### Which share of Sn replaced by Ge gives SnF2 (P4_12_12) the wanted band gap

Finding the share of Sn replaced by Ge at which the band gap of SnF2 (P4_12_12) is 3.151 eV, within 0.040 eV, took several PBEsol calculations in GPAW, which I describe below. The settings open to us are 0, 25, 50, 75 and 100 %, and no other values can be run.

To begin with I tried 0 %, which gave 3.079 eV. Because the run at the end of the range already gave too low a value, the remaining candidates all lay on one side of it. Of those, 25 % was next, and it gave 3.174 eV. Since this lies within the tolerance, the search was complete after two runs. An interpolation between the runs puts exactly 3.151 eV at around 18.9 %.